The question here is at which biaxial strain in the (0001) plane the in-plane stress of NbSeS (P-6m2) reaches -1.8 GPa, within 0.3 GPa. We answer it with PBE+D3(BJ) calculations in GPAW. Runs can be done at -1.5, -0.75, +0.75 and +1.5 %, but not at any setting in between or beyond.

The search begins at -1.5 %, with a result of -3.2 GPa. So far the value is too low. Since more stretching needs more tensile stress, the next setting to try is -0.75 %, which gives -1.6 GPa. That meets the target of -1.8 GPa. The search is complete after two runs.